The aim is to set the number of layers so that PbSe (Cmcm) reaches an electron affinity of 3.08 eV, to within 0.01 eV. Calculations with PBE in GPAW 26.7.0 are used for this. The calculations used structures already relaxed with a different method, rev-vdW-DF2. We can only run the calculations at 1, 2, 3 and 4 layers.

A first calculation at 3 layers gives 3.32 eV. The result lies above the target, and one run gives no direction. So we also run at 2 layers, which gives 3.22 eV.

Right direction, too small a step. The next run is at 1 layer, further on, and gives 3.08 eV. That is close enough to 3.08 eV. The search stops after three runs.